For Cr5B3 (I4/mcm), the strain along [001] under uniaxial stress giving a density of 6.69 g/cm³, to within 0.01 g/cm³, was sought through a series of calculations with PBE in Quantum ESPRESSO. The available settings were limited to -3.6, -2.4, -1.2 and 0 %, and no runs were made at other values.

A first calculation at 0 % yielded 6.61 g/cm³. It was known that stretching a crystal usually lowers its density. As the value was too low, -2.4 % was chosen next, and it gave 6.70 g/cm³. This met the tolerance, and the search stopped after two runs.